## Crystals that contain sulfur screened for a given minimum direct gap

A minimum direct gap of 5.00 eV, within 0.10 eV, is looked for among 10 crystals that contain sulfur. Candidates are calculated singly with G0W0@PBE in ABINIT. The crystal structures had been relaxed with PBE before these calculations. Already available for all candidates is the mean atomic mass, as listed below.

```
candidate	structure	mean atomic mass (u)
CaZnCdS3	P3m1	52.3
CaS	rock salt	36.1
Cd2TeS	P-4m2	96.1
TiPbSO2	P4mm	63.8
BaS	rock salt	84.7
KTaSO2	P4/mmm	56.8
Cs2S	antifluorite	99.3
CaHfSO2	P4/mmm	56.5
SrS	rock salt	59.8
MgS	rock salt	28.2
```

Among crystals that contain sulfur, a higher mean atomic mass has mostly been found together with a smaller minimum direct gap in earlier results. The choice of the next candidate was guided by this.

The first candidate is Cs2S, for which 3.80 eV is obtained. With the result below the target, BaS is calculated next, as its mean atomic mass of 84.7 u is lower. This yields 3.70 eV. The rule of thumb is not followed by BaS, whose result lies further from the target. Other factors than the mean atomic mass must play a part, and the search is continued. Since the value is too low, a lower mean atomic mass is looked for. TiPbSO2 (63.8 u) is chosen and gives 2.70 eV. The result for TiPbSO2 moved away from the target, against the rule of thumb, so the mean atomic mass is not all that counts. The search is continued. Since the value is too low, a lower mean atomic mass is looked for. MgS (28.2 u) is chosen and gives 5.06 eV. This crystal is therefore the one that was sought, and the search ends after four runs.